Using VASP and r2SCAN, we sought the number of layers at which the band gap of SnPbO2 (P4/nmm) comes to 1.20 eV, with a tolerance of 0.06 eV. The geometries come from an earlier rev-vdW-DF2 relaxation. We can run at 1, 2, 3 and 4 layers and at no other setting.

Starting at 2 layers, we obtain 2.02 eV. That is too high, and one run does not show which way to go, so a second run follows at 3 layers. It gives 1.22 eV. That is within tolerance, so no further run is needed. The search took two runs.